# Setting the biaxial strain in its plane to obtain a given mean nearest-neighbour distance for MgSnSeS (single layer)

We ask at which biaxial strain in its plane the mean nearest-neighbour distance of MgSnSeS (single layer) reaches 2.555 Å within 0.002 Å, and answer this with r2SCAN calculations in VASP. We compute this quantity only at 0, +0.75, +1.5 and +2.25 %.

A first calculation at 0 % gives 2.543 Å. So far the value is too low. The known trend that stretching a crystal usually moves its atoms apart points toward +1.5 %, and the run there produces 2.567 Å. A linear estimate from the last two runs puts the target near +0.75 %, so we run at +0.75 %, the closest available setting, and obtain 2.555 Å. This run satisfies the tolerance and completes the search.

The complete set of runs, in the order we ran them, is as follows.

| strain (%) | mean nearest-neighbour distance (Å) |
|---|---|
| 0 | 2.543 |
| 1.5 | 2.567 |
| 0.75 | 2.555 |